We search 8 crystals of space group P2_1/c for a minimum direct gap of 4.41 eV, within 0.10 eV. Candidates are calculated one by one with revTPSS in VASP. The geometries come from an earlier relaxation with PBEsol.

We already have the mean atomic mass for all candidates. The table lists it.

```
candidate  mean atomic mass (u)
La2YScO6                  50.77
RuSbS                     84.96
YScAl2O6                  28.38
OsSbS                    114.68
ZrHfO4                    55.62
SnSiO4                    35.13
YTaO4                     55.64
FeSbS                     69.89
```

Earlier results for crystals of space group P2_1/c link the two properties: a higher mean atomic mass usually means a smaller minimum direct gap. We use this to choose. We start with ZrHfO4, which gives 3.89 eV. The result falls short of the target, so a lower mean atomic mass is needed. La2YScO6 has 50.77 u and gives 4.45 eV. This is the crystal we looked for.